Pressure needed to reach a target mean nearest-neighbour distance in Sr2ZnN2 (I4/mmm)

Using PBE+D4 in CP2K, we determine at which pressure the mean nearest-neighbour distance of Sr2ZnN2 (I4/mmm) comes to 2.0780 Å, within 0.0040 Å. Keep in mind that runs exist only for 0, 5, 10 and 20 GPa, so the answer must be one of these settings.

Run one is made at 0 GPa. It gives 2.1245 Å. Because pressure usually brings the atoms closer together, a result that is too high tells us which side to search on. The next run uses 5 GPa and gives 2.0987 Å. The last two results, joined by a straight line, reach the target at about 9.0 GPa. Taking the nearest available setting, 10 GPa, gives 2.0754 Å. This is within the tolerance, so the search ends here.

The complete set of runs described here is given in the table that follows, in chronological order.

\begin{tabular}{lr}
\hline
pressure (GPa) & mean nearest-neighbour distance (Å) \\
\hline
0 & 2.1245 \\
5 & 2.0987 \\
10 & 2.0754 \\
\hline
\end{tabular}